Among 11 crystals that contain gallium, we look for an effective hole mass of 1.014 mₑ, allowing a tolerance of 0.030 mₑ. The effective hole mass is computed with PBE in CP2K, one candidate at a time. The geometries were taken from a preceding relaxation with PBEsol.

Values of the minimum direct gap are already available for all candidates from earlier calculations and are summarized in the following table.

| candidate | minimum direct gap (eV) |
|---|---|
| Al2Ga3Sb4As (Imm2) | 0.348 |
| Sc3AlGaN5 (Cm) | 1.408 |
| YGaN2 (P-4m2) | 1.837 |
| BaHfGa2O6 (I-42m) | 2.703 |
| MgGa2Se2S2 (C2) | 2.236 |
| GaBP2 (P-4m2) | 0.716 |
| Al5Ga2As7 (C2) | 1.532 |
| AlGa4P5 (R3m) | 1.816 |
| Sc4GaN5 (C2/m) | 1.279 |
| AlGa4In2P7 (Imm2) | 1.354 |
| Y2ScGaN4 (R-3m) | 1.398 |

Among crystals that contain gallium, a larger minimum direct gap has mostly gone together with a larger effective hole mass in earlier results, and the choice of candidates is guided by this.

The search begins with Sc4GaN5. Its effective hole mass is 0.444 mₑ. Because this is too low, the search moves to MgGa2Se2S2, a crystal with a larger minimum direct gap of 2.236 eV. Its result is 0.494 mₑ. Since the result is too low, the next candidate should have a larger minimum direct gap. We choose BaHfGa2O6, with 2.703 eV, and obtain 1.024 mₑ. The search thus ends with this crystal, which meets the target within the tolerance.